Which of 15 crystals of three elements has a density of 5.8 g/cm³, within 0.4 g/cm³? We answer this one candidate at a time. Each calculation uses r2SCAN in GPAW. The mean atomic mass is known for all candidates. The table gives it.

\begin{tabular}{lr}
\hline
candidate & mean atomic mass (u) \\
\hline
LaLuB12 (Fm-3m) & 32 \\
Al2TeSe (P4/mmm) & 65 \\
W3Mo5N8 (P-6m2) & 71 \\
TiRuO3 (R3c) & 39 \\
YGaP2 (P-4m2) & 55 \\
Mg2Mn3O8 (C2/m) & 26 \\
TiMn2Ga5 (I4/mmm) & 63 \\
Rb3ScCl6 (Fm-3m) & 51 \\
KNaSe (half-Heusler) & 47 \\
GaAgTe2 (I4/mcm) & 108 \\
LuAl3C3 (P6\_3/mmc) & 42 \\
Ta2PC (P6\_3/mmc) & 101 \\
ZrTaSi4 (P2) & 64 \\
Hg3PbTe4 (P-43m) & 165 \\
MgZn2O3 (I4/mmm) & 34 \\
\hline
\end{tabular}

We limit the rule to crystals of three elements. For these, earlier results show that a higher mean atomic mass mostly means a higher density. The next candidate is chosen accordingly. The first calculation is for TiRuO3. It yields 6.4 g/cm³. Too high. The next candidate needs a lower mean atomic mass. We take LaLuB12, at 32 u. The result is 5.3 g/cm³. The result lies below the target. So we move to a higher mean atomic mass. MgZn2O3, with 34 u, gives 5.9 g/cm³. This crystal is the one we were looking for. The search ends.